# Adjusting pressure to reach a target density in Zr2InS3 (P-3m1)

Calculations at the PBE level in VASP are used here to find at which pressure the density of Zr2InS3 (P-3m1) equals 5.10 g/cm³, within 0.01 g/cm³. Runs are possible only at the following settings: 0, 0.5, 1 and 1.5 GPa.

The first run, at 0 GPa, gives 4.93 g/cm³. Our value at this stage is too low, and pressure raises the density. The next setting is therefore 0.5 GPa, with a result of 4.99 g/cm³.

The linear estimate through the last two points is about 1.42 GPa. At 1.5 GPa, the nearest setting available, the result is 5.10 g/cm³. With this result inside the tolerance, no further runs are needed.